We search 11 crystals of three elements for a minimum direct gap of 3.8 eV. The tolerance is 0.1 eV. Candidates are calculated one after the other with mBJ in VASP 6.6.1. Structural relaxation was done separately, with r2SCAN+D3(BJ).

The known mean atomic masses of the candidates are as follows.

| candidate | mean atomic mass (u) |
|---|---|
| BiSbS3 (Cm) | 85 |
| ZnH6C2 (P2_1/c) | 11 |
| WTeSe (P6_3mc) | 130 |
| ZnSnO2 (P4mm) | 54 |
| InSbSe3 (R3m) | 95 |
| MgSnO2 (P4mm) | 44 |
| In2Se2S (P-3m1) | 84 |
| HfPtSe4 (P2/m) | 115 |
| Al4Se3S (P3m1) | 47 |
| CdSnO2 (P4mm) | 66 |
| WMo3S8 (Pmm2) | 61 |

In earlier results for crystals of three elements, a smaller minimum direct gap mostly comes with a higher mean atomic mass. Candidates are chosen with this in mind.

A first calculation, for CdSnO2, gives 1.7 eV. Since this is too low, a crystal with a lower mean atomic mass is taken next: MgSnO2, with a mean atomic mass of 44 u, which gives 3.1 eV. Since the value is too low, we try ZnH6C2. Its mean atomic mass of 11 u is lower. The result is 6.0 eV. The search ended without a match. The results so far and the search rule place the wanted mean atomic mass between 11 u and 44 u. No untried candidate falls in that range. The closest result was that of MgSnO2, at 3.1 eV.